MoS2 (single layer): finding the biaxial strain in its plane that gives the wanted film height

Our target is a film height of 3.06 Å for MoS2 (single layer), within 0.01 Å. We vary the biaxial strain in its plane and calculate each setting with PET-MAD-S 1.6 in UPET. At present the workflow accepts just the settings -2.4, -1.2, 0, +1.2 and +2.4 %.

We start at 0 % and get 3.10 Å. Since the value is too high and one point gives no direction, we make a second run at +1.2 %. It yields 3.08 Å. The last two runs define a straight line that meets the target at roughly +2.4 %. We take +2.4 %, the nearest available setting, and obtain 3.06 Å. This is within the tolerance, so the search ends.